To identify which of 14 crystals of space group Cm had a volume per atom of 29.7 Å³ within 0.8 Å³, the candidates were calculated individually with PBE in VASP 6.6.1. The mean atomic mass of each candidate was already known and is listed in the following table.

```
candidate      mean atomic mass (u)
Mg3SnPb2Se3S3                  78.3
Al5GaN6                        24.1
Co2RhRu                        80.5
In6SbN5                        73.4
Zn3BeTe4                       89.4
Nb3Te5Se                      110.6
Ni3Sn3Sb                       93.4
AlInO3                         38.0
InGe2SbTe5                    113.3
ZrTiPb2O6                      64.9
Cs5AgSe2S                     106.9
Al2Ga4As3P3                    54.2
ScAlGa2In2N6                   43.8
YGa3N4                         44.3
```

For crystals of space group Cm, previous results indicated that the mean atomic mass and the volume per atom mostly rose together, those with a higher mean atomic mass having a larger volume per atom. This informed the selection.

1. AlInO3 was calculated first, and its volume per atom was found to be 11.8 Å³.
2. As the value fell short of the target, the next candidate was Ni3Sn3Sb, whose mean atomic mass was higher at 93.4 u. The result was 18.5 Å³.
3. To raise the result, a candidate with a higher mean atomic mass was selected, namely InGe2SbTe5 (113.3 u). It gave 32.7 Å³.
4. A linear estimate based on the last two results gave a mean atomic mass of about 109.1 u. The candidate Nb3Te5Se, with 110.6 u, was closest and resulted in 25.3 Å³.

The search ended without a match. The results so far, together with the rule that guided the search, placed the mean atomic mass of the wanted crystal between 110.6 u and 113.3 u, but none of the untried candidates had a mean atomic mass in that range. The closest result was that of InGe2SbTe5, at 32.7 Å³.